Which biaxial strain in the (10-10) plane brings the minimum direct gap of SiO2 (P6_222) to 5.59 eV? We accept results within 0.01 eV. Each run is done with VASP 6.6.1 at the PBEsol level. Runs are only possible at -0.75, 0, +0.75 and +1.5 %.

We start at 0 %. The result is 5.72 eV.

The result lies above the target. A second run at +0.75 % should show the direction. It gives 5.66 eV.

A straight line through the last two runs reaches the target at about +1.63 %. The nearest available setting is +1.5 %, which gives 5.59 eV.

Result: +1.5 % gives 5.59 eV, which meets the target.